Here's the question: at which pressure does the lattice parameter b of ZrTaSiGe (Pmm2) reach 7.599 Å, to within 0.009 Å? We answer it with MS2 calculations in VASP. Before guessing, remember that the setting can only be 0, 4, 8 and 16 GPa, because those are the runs we are able to do.

Starting with 16 GPa, the result is 7.488 Å. We are too low at this point. The physics helps here: pressure usually shortens the lattice parameters. So we move to 4 GPa, and that gives 7.604 Å. Here the result is inside the tolerance, and the search is done after two runs. Between the runs, an interpolation puts exactly 7.599 Å at about 4.52 GPa.